The aim is to find the pressure at which the lattice parameter b of HfWO5 (Pmma) reaches 3.775 Å, within 0.002 Å. This is determined by calculations with PBEsol in VASP. Calculations are available only at 0, 2.5, 5 and 10 GPa.

The search was started at 0 GPa, where a value of 3.822 Å was obtained.

It is known that pressure usually shortens the lattice parameters. Because the current value is too high, 5 GPa was chosen next, and it yielded 3.798 Å.

Joining the last two results by a straight line puts the target at roughly 9.8 GPa. At 10 GPa, the nearest available setting, the result was 3.775 Å.

This is within the tolerance of the target, and the search was ended after three runs.